Among 11 crystals of space group P4mm that contain platinum, one with a net spin moment per atom of 2.1 μB is sought. The tolerance is 0.1 μB. Candidates are calculated one after another with PBEsol in SIESTA. The table shows the density of states near the Fermi level for each candidate. These values were obtained in earlier calculations.

```
candidate,DOS within 0.2 eV of the Fermi level (states/eV per atom)
Fe2Ni3Pt3,0.85
Co3Cu3Pt2,0.87
Fe3NiPt,0.78
Fe2Co3Pt3,0.80
Fe2Pd3Pt3,0.97
MnNi3PdPt3,1.27
Co2NiPt,1.16
MnCoPtRu,1.14
MnCoNi3Pt3,1.24
MnFeCoPt,0.72
MnFeNi3Pt3,0.76
```

Within crystals of space group P4mm that contain platinum, the net spin moment per atom is mostly smaller where the density of states near the Fermi level is higher. This rule from earlier results directs the search.

Co2NiPt is calculated first. It gives 1.1 μB. The value is below the target. The next candidate should have a lower density of states near the Fermi level. MnFeCoPt has 0.72 states/eV per atom, and it gives 2.1 μB. The result matches the target of 2.1 μB within the tolerance. The search ends with this crystal.